**Search over biaxial strain in the (0001) plane for a wanted band gap of ZnGeO3 (R3c)**

The band gap of ZnGeO3 (R3c) is to reach 1.53 eV within 0.02 eV. The biaxial strain in the (0001) plane needed is found by calculations with PBEsol in GPAW 26.7.0. Only the settings -2, -1, 0, +1 and +2 % are available for runs.

At -1 % the value is 1.71 eV. The value is too high, and the direction is not yet known. A second run at 0 % gives 1.63 eV. A straight line through the last two results points to about +1.2 %. The nearest setting, +1 %, gives 1.54 eV. The search is complete after three runs, as this result lies within tolerance.